# Control of mean nearest-neighbour distance in In2SbAs (P3m1) by pressure

The task is to find the pressure at which In2SbAs (P3m1) has a mean nearest-neighbour distance of 2.6736 Å, to within 0.0030 Å. Calculations with r2SCAN, run in VASP, are used for this. Calculations are available only at the following settings: 0, 1.5, 3 and 4.5 GPa.

A first calculation at 3 GPa gives 2.6537 Å. Result so far: too low. Physical basis for the next step: pressure usually brings the atoms closer together. Next setting: 0 GPa, giving 2.7002 Å. From a linear estimate based on the last two runs, the target should be reached at roughly 1.7 GPa. The nearest available setting is 1.5 GPa, so the next run is made there. It gives 2.6754 Å. This agrees with the target of 2.6736 Å to within the tolerance, which ends the search after three runs.

The table that follows summarizes every run above, ordered as performed.

```json
[
  {"pressure (GPa)": 3, "mean nearest-neighbour distance (Å)": 2.6537},
  {"pressure (GPa)": 0, "mean nearest-neighbour distance (Å)": 2.7002},
  {"pressure (GPa)": 1.5, "mean nearest-neighbour distance (Å)": 2.6754}
]
```